### Steering the volume per atom of TiSi2O6 (C2) with the pressure

At what pressure does the volume per atom of TiSi2O6 (C2) reach 11.6 Å³, within 0.2 Å³? Calculations with SevenNet-0 in SevenNet answer the question. The calculations could be run only at 0, 2.5, 5, 7.5 and 10 GPa.

A first run at 0 GPa returns 15.9 Å³.

So far the value is too high. Physics tells us that pressure lowers the volume per atom. That points the search toward 5 GPa. The run there gives 13.1 Å³.

Drawing a straight line through the last two results points to about 7.7 GPa. The closest setting we can use is 7.5 GPa. It gives 12.3 Å³.

The last two runs define a straight line. It hits the target at roughly 9.7 GPa. At 10 GPa, the nearest setting, the value is 11.6 Å³.

This meets the target closely enough, and the search ends.